This search looks among 13 crystals that contain strontium for one whose band gap equals 3.7 eV, within 0.2 eV. Candidates are calculated one after the other with r2SCAN in VASP 6.6.1.

The table below lists the formation energy of each candidate, taken from earlier calculations.

```
candidate   structure  formation energy (eV/atom)
BaSrZrHfO6      F-43m                      -3.678
Sr2CrPbO6       Fm-3m                      -2.214
SrMg3        P6_3/mmc                      -0.001
BaSrZrTiO6     P4/nmm                      -3.551
SrCaO2         P4/mmm                      -3.077
SrSn2PbO6       P-6m2                      -1.716
SrHfAl2O6       I-42m                      -3.356
Sr2MgWO6       P4/mcc                      -2.943
Sr3Ga2Se6      I4/mmm                      -1.430
SrCaCd2       Heusler                      -0.351
SrHfS3           P3m1                      -1.838
SrAs2C           R-3m                       0.041
Sr2HfSnO6        I4/m                      -3.141
```

Previous results for crystals that contain strontium point to a common trend, in which candidates with a higher formation energy mostly have a smaller band gap. This trend is used to pick the next candidate.

The first candidate is SrAs2C, with a calculated band gap of 1.0 eV. The result is below the target. The search therefore moves to a crystal with a lower formation energy, SrHfS3 (-1.838 eV/atom), which gives 1.5 eV. The last result falls short of the target, so SrHfAl2O6 is calculated next, with a lower formation energy of -3.356 eV/atom. It gives 3.7 eV. The search is complete after three runs, because this crystal matches the target within the tolerance.